Task: find the biaxial strain in the (0001) plane that gave Ge3C (P3m1) a volume per atom of 17.19 Å³, to within 0.05 Å³. The calculations were done with r2SCAN in VASP. Only -1.6, -0.8, 0, +0.8 and +1.6 % were open to calculation, so the answer had to be chosen from among these values.

We began at +0.8 % and obtained 17.46 Å³.

At this stage the value was too high. It is known that stretching a crystal usually gives it more volume. The search therefore continued with 0 %, and the result was 17.22 Å³.

This met the target: at 0 % the result was 17.22 Å³.